The question is which thickness of a film with (001) faces brings the mean nearest-neighbour distance of NiPd (C2/m) to 2.5563 Å, within 0.0020 Å. Calculations with EAM in LAMMPS 22 Jul 2025 answer it. Runs are possible only at 4.3, 8.6, 13 and 17.3 Å.

The search starts at 17.3 Å. The result is 2.5612 Å.

The first setting lay at the edge of the range. The resulting value was too high. The search could only continue in one direction. It continued with 13 Å. The value there is 2.5572 Å.

This matches the target within the tolerance. The search ends here.